We ask which of 8 point defects in crystals that contain nitrogen has a change in volume per atom of 6.068 %, within 0.300 %, and calculate the change in volume per atom one candidate at a time with PET-OMAD-S in UPET 0.3.1. From earlier calculations, the distance to the site's neighbours of each candidate is known:

```
candidate  crystal structure                      defect  mean distance to neighbours (Å)
Zr2HfN3                P-3m1                    12.5% Ta                             2.23
Ga2AsN                  P3m1                    8.33% Ge                             2.36
ZrTi3NbN5               I4mm                       20% S                             2.56
Zr2CN                  P-6m2   O-doped, cell of 32 atoms                             2.43
ZrMoN2                 P-6m2  Cl-doped, cell of 36 atoms                             2.50
ZrN                NiAs type  Bi-doped, cell of 36 atoms                             2.44
Zr5HfN6                 C2/m                     16.7% F                             2.43
Ge3Sn3N8                  Pm  Ga-doped, cell of 28 atoms                             1.90
```

Earlier results for point defects in crystals that contain nitrogen show that those with a larger distance to the site's neighbours mostly have a larger change in volume per atom. This guides the choice of candidates.

We begin with Ga-doped Ge3Sn3N8, which gives -1.676 %. Since the value lies below the target, we choose a larger distance to the site's neighbours and calculate Zr2HfN3 with 12.5% Ta (2.23 Å), which gives -1.064 %. Too low. The next candidate, Cl-doped ZrMoN2, has a larger distance to the site's neighbours (2.50 Å) and yields 3.931 %. The result falls short of the target. We therefore pick ZrTi3NbN5 with 20% S, whose distance to the site's neighbours is larger at 2.56 Å, and obtain 13.866 %. The screening stops at this point. For the target of 6.068 %, the results so far and the guiding rule call for a distance to the site's neighbours between 2.50 Å and 2.56 Å. None of the candidates still untried lies in that interval. Of the crystals computed, Cl-doped ZrMoN2 comes closest, with 3.931 %.